Finding the strain along [11-20] under uniaxial stress that gives LaRh3 (R-3m) a chosen transverse strain

Using PBEsol in VASP, we look for the strain along [11-20] under uniaxial stress that brings the transverse strain of LaRh3 (R-3m) to -0.4 %, within 0.1 %. We can run calculations at -2, -1, +1 and +2 % and at no other settings.

A first calculation at -2 % yields 0.8 %. The current value is too high. It is known that a crystal that is stretched in one direction usually shrinks across it, so +1 % is the sensible next step. The run at +1 % gives -0.4 %. The result lies within the tolerance, which ends the search after two runs.